This exercise finds the pressure giving MgCu2O4 (I4_1/a) a density of 5.34 g/cm³, within 0.01 g/cm³. All runs are WC calculations in SIESTA 5.4.2. The calculations can be set up for the following settings and no others: 0, 1.5, 3 and 6 GPa.

We start at 0 GPa and obtain 5.29 g/cm³.

It is known that pressure raises the density. The value so far is too low, so the next run uses 3 GPa, with a result of 5.40 g/cm³.

The linear estimate from the last two runs is about 1.4 GPa. We use the closest setting, 1.5 GPa, and get 5.34 g/cm³.

This meets the target of 5.34 g/cm³ within the tolerance, and the search stops.